Which of 9 crystals that contain hafnium gives an effective electron mass of 0.358 mₑ? We accept results within 0.020 mₑ. Calculations use PBEsol in SIESTA, one candidate at a time. Before these calculations, all structures had been relaxed with PBE. The table below shows the band gap for each candidate. These values come from earlier calculations.

| candidate | band gap (eV) |
|---|---|
| ZrHf3O8 (I-42m) | 4.3 |
| RbLaHf2O6 (Amm2) | 3.3 |
| Hf3SnO8 (I-42m) | 3.5 |
| MgHfSi2O7 (C2) | 4.7 |
| Hf5GeN8 (I-4) | 1.7 |
| Zr3HfO8 (Amm2) | 4.0 |
| Sr2HfSnO6 (I4/m) | 3.7 |
| Hf2Si4SnPbO16 (Imm2) | 1.1 |
| Zr3HfS8 (I-42m) | 0.8 |

We pick candidates using earlier results for crystals that contain hafnium. In that group, band gaps and effective electron masses mostly rise together. First up is RbLaHf2O6, with an effective electron mass of 0.649 mₑ. Too high. We move to a smaller band gap and try Hf5GeN8 (1.7 eV). The result is 0.674 mₑ. The result for Hf5GeN8 moved away from the target, against the rule of thumb. So the band gap is not all that matters. Since the value is too high, we look for a smaller band gap. Zr3HfS8 has 0.8 eV. It gives 0.243 mₑ. From a linear estimate, the target sits at a band gap of about 1.0 eV. Hf2Si4SnPbO16 (1.1 eV) is the closest candidate left. We get 0.344 mₑ. This crystal matches the target within the tolerance. The search is done.